### Identification of a crystal of prescribed Debye temperature among crystals that contain zirconium

A Debye temperature of 453.1 K, to within 10.0 K, is sought among 14 crystals that contain zirconium. One candidate at a time is calculated with r2SCAN in VASP.

In the following table, the mean nearest-neighbour distance known from earlier calculations is shown for each candidate.

```
candidate         structure  mean nearest-neighbour distance (Å)
YZrHf2                 Pmm2                               3.1838
ZrCo2           cubic Laves                               2.5571
ZrW2            cubic Laves                               2.8550
BaZrO3     cubic perovskite                               2.2814
ZrTaCN               P4/mmm                               2.2452
Zr2BC                P4/mmm                               2.3999
ZrSe                WC type                               2.7498
ZrTaC2                 R-3m                               2.2692
ZrAl2B6                R-3m                               1.9854
ZrCoAs         half-Heusler                               2.5133
Zr2N2O               I4/mmm                               2.0430
Zr3Pd5               P4/mmm                               2.7986
KLaZr2O6             P4/mmm                               2.2261
ZrPt3            Cu3Au type                               2.8457
```

The choice is guided by earlier results for crystals that contain zirconium, in which the Debye temperature is mostly lower where the mean nearest-neighbour distance is larger.

The first crystal calculated is ZrPt3, with a Debye temperature of 335.8 K.

As the value lies below the target, ZrCo2 is selected, having a smaller mean nearest-neighbour distance of 2.5571 Å. It gives 457.3 K.

The search is ended here, since this crystal is the one sought. It was found after two runs.